## On the maximum zone-centre phonon frequency without LO shift of crystals that contain sulfur and the choice of a crystal with a set value

Which of 11 crystals that contain sulfur comes to a maximum zone-centre phonon frequency without LO shift of 344 cm⁻¹, within 6 cm⁻¹, was determined through successive MACE-MPA-0+D3(BJ) calculations in MACE 0.3.16, one candidate per run.

For all candidates, the mean atomic mass is known beforehand, as shown below.

```
candidate         mean atomic mass (u)
CoSbS (P2_13)                       71
GaInS2 (P3m1)                       62
PtSnSe2S2 (P2/m)                    89
HfPtSe2S2 (Pm)                      99
CdHg4Te4S (Imm2)                   146
Sn5SeS9 (P3m1)                      64
MoS2 (P6_3/mmc)                     53
Bi4Te3S3 (R3m)                     131
Mo3Te2S4 (Cm)                       75
Ga6Se5S (Cm)                        70
Zn5PbS6 (P3m1)                      61
```

For crystals that contain sulfur, earlier calculations indicate that the maximum zone-centre phonon frequency without LO shift is mostly lower where the mean atomic mass is higher. The search made use of this. The initial candidate, PtSnSe2S2, has a calculated maximum zone-centre phonon frequency without LO shift of 300 cm⁻¹. This is too low, so a crystal with a lower mean atomic mass is taken next: CoSbS, with a mean atomic mass of 71 u. It gives 329 cm⁻¹. Drawing a straight line through the last two points suggests a mean atomic mass of roughly 62 u, and GaInS2, at 62 u, is the closest candidate left. Its value is 323 cm⁻¹. The value for GaInS2 departs from the expected trend, and the mean atomic mass is therefore not all that counts. Since the value falls short of the target, the next candidate is MoS2, whose mean atomic mass is lower at 53 u. Its result is 490 cm⁻¹. A straight line through the last two results puts the target at a mean atomic mass of about 61 u. Of the remaining candidates, Zn5PbS6 comes closest with 61 u, and it gives 342 cm⁻¹. Its result meets the target of 344 cm⁻¹ within the tolerance, which identifies it as the crystal sought.